MgZn4O5 (Imm2): the share of O replaced by S required for a given mean nearest-neighbour distance

For MgZn4O5 (Imm2), the share of O replaced by S was sought at which the mean nearest-neighbour distance equals 1.9611 Å, within 0.0200 Å. The answer was obtained from r2SCAN calculations in the unnamed code. No runs can be made at settings other than 0, 40, 60, 80 and 100 %.

A first run was made at 40 % and gave 2.0505 Å. Too high a value was obtained, and one run does not show which way to go. A second run at 60 % gave 2.0896 Å. The direction was wrong, so the search turned to the other side, to 0 %, which gave 1.9671 Å. With this result the target of 1.9611 Å is reached within the tolerance, and the search was ended after three runs.